The question is at which pressure the density of V2Cu3Ir3 (P-4m2) reaches 14.8 g/cm³, within 0.1 g/cm³. We answer it with PBEsol calculations in GPAW. Runs exist for 0, 5, 10, 15 and 20 GPa. Those are the only settings we can pick from.

We start at 20 GPa and get 15.1 g/cm³.
The current value is too high. It is known that pressure raises the density. Following that, the next setting is 10 GPa, with a result of 14.6 g/cm³.
Using a straight line through the two latest runs, we'd expect the target at about 14.0 GPa. We run the nearest setting, 15 GPa, and get 14.8 g/cm³.
This result is within the tolerance, which ends the search.